Target: a minimum direct gap of 3.94 eV for ScTa2AlO8 (P2), within 0.01 eV. The setting varied is pressure, and each run is carried out with LDA in SIESTA 5.4.2. Only the settings 0, 4, 8 and 12 GPa are available for runs in this workflow.

Starting at 4 GPa gives a value of 3.88 eV. The value is below the target. With only one point, the direction is not yet known, so the next run is at 8 GPa, giving 3.91 eV.

A straight line through the last two runs reaches the target at about 12.0 GPa. The nearest available setting is 12 GPa, which gives 3.95 eV. As this falls within the tolerance, the search is complete after three runs.

For reference, the runs are tabulated below in the sequence in which they were made.

\begin{tabular}{lr}
\hline
pressure (GPa) & minimum direct gap (eV) \\
\hline
4 & 3.88 \\
8 & 3.91 \\
12 & 3.95 \\
\hline
\end{tabular}